Here it is shown how the biaxial strain in the (010) plane can be found at which the volume per atom of ZnSiO3 (C2/m) equals 9.53 Å³ to within 0.02 Å³. Each run is a calculation with PBE in GPAW. Calculations can be run only at the following settings: -2.4, -1.6, -0.8 and 0 %.

First, the calculation is run at 0 %, giving 9.87 Å³. The result obtained so far is too high. This can be corrected by using the fact that stretching a crystal usually gives it more volume. On that basis −0.8 % is chosen, giving 9.75 Å³.

From the last two runs, a straight line gives about −2.27 % for the target. The closest available setting, −2.4 %, is chosen, and 9.53 Å³ is found. This meets the target: at −2.4 %, a value of 9.53 Å³ is obtained.